There are 10 crystals that contain carbon to choose from. We look for one with an elastic constant C12 of 39 GPa, within 4 GPa. The elastic constant C12 is calculated with PET-OMAD-S in UPET, one candidate at a time.

The formation energy of each candidate was calculated earlier. The next table gives these values.

| candidate | formation energy (eV/atom) |
|---|---|
| Ge2Pb5C3 (R3m) | 1.09 |
| Zr3Ta2MoC6 (P3m1) | -0.73 |
| ZrSi6Ge2C5 (R3m) | 0.11 |
| ZrHf2C2N (P-3m1) | -1.37 |
| Hf4Ta2CN5 (P-3m1) | -1.54 |
| TaNb3Si2C6 (P3m1) | 0.04 |
| TiSi2C3 (I-4m2) | -0.11 |
| Sc2GaC2 (I4/mmm) | -0.44 |
| HfTi2C2N (P-3m1) | -1.29 |
| TaNb5C6 (P-6m2) | -0.25 |

Among crystals that contain carbon, a higher formation energy mostly goes with a lower elastic constant C12. This is known from earlier results. It guides the choice of candidates.

HfTi2C2N is calculated first. Its elastic constant C12 is 129 GPa. We are above the target. Next is ZrSi6Ge2C5, with a higher formation energy of 0.11 eV/atom. Its result is 104 GPa. The last result is too high. We therefore try Ge2Pb5C3, whose formation energy of 1.09 eV/atom is higher. This gives 39 GPa. The tolerance is met. We have found the crystal we were looking for.